### Finding a target ionisation energy among sheets that contain chromium

In this part I wanted to find out which of 11 sheets that contain chromium has an ionisation energy of 7.12 eV, within 0.04 eV. I calculated the ionisation energy for one candidate at a time with PBE in GPAW 26.7.0.

I started from earlier calculations of the band gap, which I collected for all candidates in this table:

| candidate | band gap (eV) |
|---|---|
| CrSiTeS2 | 0.9 |
| CrSiS3 | 1.0 |
| CrMoSn2Te6 | 0.2 |
| CrS2 | 0.9 |
| CrMoGe2Te6 | 0.2 |
| CrPO4 | 1.8 |
| CrSnTe3 | 0.3 |
| CrPSe4 | 0.2 |
| CrPS4 | 0.8 |
| CrMoGe2Se6 | 0.2 |
| CrI2 | 0.5 |

My choice was guided by a trend in earlier results for sheets that contain chromium: those with a larger band gap mostly also have a higher ionisation energy.

The search started with CrPS4, whose ionisation energy turned out to be 5.76 eV. Because the result was too low, I looked for a larger band gap and chose CrPO4 at 1.8 eV. I got 7.13 eV. This crystal matches the target of 7.12 eV within the tolerance, which ended my search.